Let's search 8 crystals of space group P6_3/mcm that contain silicon for one whose formation energy comes to -0.79 eV/atom, within 0.01 eV/atom, calculating one candidate at a time with PBEsol in GPAW 26.7.0.

The table below lists the volume per atom of each candidate, known from earlier calculations.

```
candidate  volume per atom (Å³)
Zr3Ti2Si3                  17.1
Zr3W2Si3                   16.6
Hf3Ti2Si3                  16.7
Ti2Nb3Si3                  15.3
Ti3W2Si3                   14.9
Nb3W2Si3                   15.3
Zr3Ta2Si3                  17.5
Zr3Mo2Si3                  16.6
```

Because earlier results for crystals of space group P6_3/mcm that contain silicon show a larger volume per atom mostly paired with a lower formation energy, the volume per atom guides which candidate to try.

1. The first candidate is Ti3W2Si3, and it gives -0.63 eV/atom.
2. The result exceeds the target, and the search turns to a larger volume per atom. The choice is Zr3Mo2Si3, at 16.6 Å³, which yields -0.79 eV/atom.

This is the crystal that meets -0.79 eV/atom, and we stop.